This entry searches 12 crystals that contain niobium for one with a mean nearest-neighbour distance of 2.433 Å, allowing 0.020 Å. I calculate candidates in turn with optB88-vdW, using CP2K. The mean atomic mass of each candidate is already known and is listed below.

```
candidate,mean atomic mass (u)
TaNb2C3 (Immm),67.13
TaNb2C3 (Amm2),67.13
Zr2NbCN2 (Imm2),52.56
Ta2NbN3 (P-6),82.80
TaNb2P3 (Immm),76.61
TaNb2P3 (Amm2),76.61
NbWTe4 (P-6m2),131.19
TiNbMoN3 (Amm2),46.46
Ta2NbReSe8 (P3m1),106.07
NbWMo2S8 (P-6m2),60.43
TaNbTe2Se2 (P3m1),114.50
TaNbN2 (P-3m1),75.47
```

The choice is guided by earlier results for crystals that contain niobium. In these, crystals with a higher mean atomic mass mostly also have a larger mean nearest-neighbour distance.

TaNb2P3 (Amm2) is calculated first and gives 2.554 Å. That is too high, so the next candidate should have a lower mean atomic mass: NbWMo2S8, with 60.43 u. It gives 2.439 Å. That matches the target of 2.433 Å, and the search stops after two runs.